# Finding the biaxial strain in the (100) plane at which Co3NiSi8 (C2/m) has a given volume per atom

Find the biaxial strain in the (100) plane for which the volume per atom of Co3NiSi8 (C2/m) equals 13.114 Å³, within 0.020 Å³. The calculations use PET-OMat-S and run in UPET. Calculations are available only at 0, +0.8, +1.6 and +2.4 %.

Start with 0 %. The calculation returns 12.850 Å³. We have a value that is too low. It is known that stretching a crystal usually gives it more volume. This points to +1.6 % as the next setting. That run gives 13.118 Å³. This meets the target of 13.114 Å³ within the tolerance. The search took two runs. The exact target of 13.114 Å³ would lie at about +1.576 %, by interpolation between the runs.